We want to find, among 12 crystals of space group Pnma, a crystal whose density is 5.16 g/cm³, allowing 0.30 g/cm³. The density is calculated for one candidate after another with LDA in GPAW.

We already know the mean atomic mass of all candidates, as follows.

```
candidate	mean atomic mass (u)
Bi2Se3	131.0
ZrSi	59.7
HfPtSi	133.9
HfRuSi	102.5
NiB	34.8
CuAsS	56.8
HfPbS3	96.4
NbPtSi	105.4
PdSi	67.3
BaZn2As2	83.6
TiPtSi	90.3
BaBr2	99.0
```

In earlier results for crystals of space group Pnma, the mean atomic mass and the density mostly rise together: a higher mean atomic mass tends to come with a higher density. This informs which candidate we take.

1. For Bi2Se3, the first candidate, the density is 8.22 g/cm³.
2. Too high. The next candidate, BaBr2, has a lower mean atomic mass of 99.0 u and gives 5.22 g/cm³.

This is the crystal we were looking for, and the search ends here.